A hunt through crystals that contain selenium for a given band gap

There are 9 crystals that contain selenium to choose from. We want one with a band gap of 5.0 eV, give or take 0.1 eV. Each candidate is calculated in turn with TASK in VASP. The crystal structures were relaxed beforehand with a different method, r2SCAN. The table below gives the mean atomic mass of each candidate, which is known in advance.

| candidate | mean atomic mass (u) |
|---|---|
| HgSe (wurtzite) | 139.8 |
| Al2Se2S (Imm2) | 48.8 |
| MgCd2Se3 (Cc) | 81.0 |
| Cd2TeSe (I-42d) | 107.8 |
| Ge3TeSe2 (C2/c) | 83.9 |
| ZnBeTeSe (Pmm2) | 70.2 |
| ZnCdTeSe (Pmm2) | 96.1 |
| Zn5Te4Se (Cm) | 91.6 |
| MgSe (zinc blende) | 51.6 |

Among crystals that contain selenium, a higher mean atomic mass mostly goes with a smaller band gap, according to earlier results. The search uses this to pick the next candidate.

First up is Zn5Te4Se, with a band gap of 2.5 eV.

To bring the value up, we need a lower mean atomic mass. MgSe has 51.6 u and gives 5.0 eV.

The result is within the tolerance of the target value. This crystal is the answer.